### Finding the share of Sn replaced by Si at which SnO2 (rutile) reaches a set band gap

The aim is the share of Sn replaced by Si at which the band gap of SnO2 (rutile) comes to 2.361 eV, within 0.200 eV. The runs use r2SCAN in VASP. The accessible settings are limited to 0, 25, 50, 75 and 100 %.

A first calculation at 75 % returns 4.525 eV. The value lies above the target. With one point the direction is unknown, so a second run follows at 50 %, giving 3.262 eV. By a linear estimate the target lies at about 32 %. The run at 25 %, the nearest setting, gives 2.254 eV. The result lies close enough to 2.361 eV, within the tolerance, and the search is complete.